Among 15 crystals of space group P2_13, one with a mean nearest-neighbour distance of 2.555 Å within 0.030 Å is the goal. We compute the mean nearest-neighbour distance candidate by candidate with r2SCAN in VASP.

The known mean atomic mass of the candidates is collected in the following table.

| candidate | mean atomic mass (u) |
|---|---|
| RhAsTe | 102 |
| RhPSe | 71 |
| PtSbAs | 131 |
| PdBiTe | 148 |
| GaPt | 132 |
| IrSbS | 115 |
| TiGe | 60 |
| BaPtPb | 180 |
| RhSn | 111 |
| RuSi | 65 |
| BaPtSi | 120 |
| WGeO4 | 53 |
| HfWO4 | 71 |
| BaPtGe | 135 |
| BaPtSn | 150 |

The search draws on a trend among crystals of space group P2_13: in earlier results, those with a higher mean atomic mass mostly show a larger mean nearest-neighbour distance.

The search starts with GaPt, whose mean nearest-neighbour distance comes out at 2.602 Å.

Too high, so we pick a crystal with a lower mean atomic mass. The choice is PtSbAs, at 131 u, which gives 2.573 Å.

This meets the target of 2.555 Å, so this crystal is the one sought.